### Search over biaxial strain in the (001) plane for a target strain normal to the plane in TiN (rock salt)

This section follows a search for the biaxial strain in the (001) plane that brings the strain normal to the plane of TiN (rock salt) to −1.37 %, with a tolerance of 0.10 %, based on GFN1-xTB runs in tblite. Runs are available at -1.5, -0.75, +0.75 and +1.5 % and at no other settings, which means the setting in question can only be one of these.

The initial run is made at −0.75 % and gives 0.68 %. It is known that a crystal that is stretched in a plane usually gets thinner across it. With the current value too high, this pointed the search toward +0.75 %, and the run there gave −0.67 %. A straight line through the last two runs reaches the target at about +1.53 %, so the nearest available setting, +1.5 %, is taken next and gives −1.31 %. The result is within the tolerance of the target, which concludes the search.